Which of 9 crystals that contain tungsten has a maximum zone-centre phonon frequency without LO shift of 603 cm⁻¹, within 10 cm⁻¹? The search answers this by calculating one candidate at a time with MACE-MPA-0 in MACE 0.3.16.

The following table gives the mean atomic mass of each candidate, known beforehand.

| candidate | structure | mean atomic mass (u) |
|---|---|---|
| Nb3W4 | C2/m | 144.9 |
| NbWMoC3 | P3m1 | 68.1 |
| TiWC2 | Pmm2 | 63.9 |
| TiWC2 | R-3m | 63.9 |
| NbW2Mo2 | C2/m | 130.5 |
| W2GeC | P6_3/mmc | 113.1 |
| TiTa2Co8W | P3m1 | 88.8 |
| Ta2WSi4Ge | Pmm2 | 91.3 |
| NbW2Si6 | C222 | 69.9 |

Among crystals that contain tungsten, a higher mean atomic mass mostly goes with a lower maximum zone-centre phonon frequency without LO shift. The search uses this to pick candidates.

A first calculation for NbW2Si6 yields a maximum zone-centre phonon frequency without LO shift of 425 cm⁻¹.

The target is higher than this. A lower mean atomic mass is needed. TiWC2 (Pmm2), with 63.9 u, yields 601 cm⁻¹.

This is within the tolerance. This crystal is the one sought.